We want to find the share of S replaced by Se at which MgS (rock salt) has a transverse speed of sound of 3.214 km/s, give or take 0.060 km/s. The runs use PBEsol in VASP. Calculations are possible at 0, 50, 75 and 100 %, and at no other settings.

We start at 50 % and get 3.733 km/s.

This is too high. To find out which way the value moves, we make a second run at 100 % and get 3.241 km/s. That is close enough to 3.214 km/s, and the search ends after two runs.